# The pressure at which ZnPbTe2 (I4/mcm) reaches a given lattice parameter a

At what pressure does the lattice parameter a of ZnPbTe2 (I4/mcm) come to 8.05 Å, within 0.02 Å? This is answered by calculations with PBE, carried out in Quantum ESPRESSO 7.5. The settings covered by the runs are 0, 2, 4 and 8 GPa. No other settings can be checked with this data.

The first run, at 4 GPa, gives 7.80 Å. The current value is too low, and pressure usually shortens the lattice parameters. The search therefore moves to 2 GPa, which gives 7.91 Å. From a straight line through the last two points, the target lies at about −0.5 GPa. The run at 0 GPa, which is closest to that, gives 8.04 Å. This meets the target of 8.05 Å within the tolerance. The search took three runs in total.